## Screening crystals of space group P3m1 that contain phosphorus for a target value of mean nearest-neighbour distance

The question here is which of 13 crystals of space group P3m1 that contain phosphorus has a mean nearest-neighbour distance of 2.589 Å, within 0.008 Å. The mean nearest-neighbour distance is calculated with MS2 in GPAW, for one candidate at a time. The candidates are listed below together with their mean atomic mass, which is known already.

\begin{tabular}{lr}
\hline
candidate & mean atomic mass (u) \\
\hline
AlSiP & 29 \\
Al3AsP2 & 36 \\
In3As2P & 88 \\
Al2InAsP2 & 51 \\
GaAlP2 & 40 \\
AlIn2AsP2 & 66 \\
Ga3AsP2 & 58 \\
AlInAsP & 62 \\
Al3As2P & 44 \\
In3AsP2 & 80 \\
In2AsP & 84 \\
AlIn3As3P & 78 \\
Al2AsP & 40 \\
\hline
\end{tabular}

Earlier results for crystals of space group P3m1 that contain phosphorus show that those with a higher mean atomic mass mostly have a larger mean nearest-neighbour distance as well, and this guides the choice among the candidates.

For the first candidate, GaAlP2, the mean nearest-neighbour distance is found to be 2.372 Å.

This is too low, so a crystal with a higher mean atomic mass comes next: In3As2P, whose mean atomic mass is 88 u. It gives 2.593 Å.

That agrees with 2.589 Å within the tolerance, so this crystal is the one we were looking for.